The maximum zone-centre phonon frequency without LO shift of ZnSe (zinc blende) as a function of biaxial strain in the (111) plane

At which biaxial strain in the (111) plane does the maximum zone-centre phonon frequency without LO shift of ZnSe (zinc blende) come to 338.19 cm⁻¹, within 0.80 cm⁻¹? We answer this with Stillinger-Weber calculations in LAMMPS 22 Jul 2025. Calculations are available only at -2, -1, 0, +1 and +2 %.

At +2 %, the first calculation yields 330.72 cm⁻¹.

Starting from an extreme setting, the first run fell short of the target. With one side of the range excluded, +1 % was chosen next and gave 334.42 cm⁻¹.

A straight line through the last two runs reaches the target at about 0.0 %. The nearest available setting, 0 %, gives 337.82 cm⁻¹.

With this, the search for 338.19 cm⁻¹ is complete after three runs.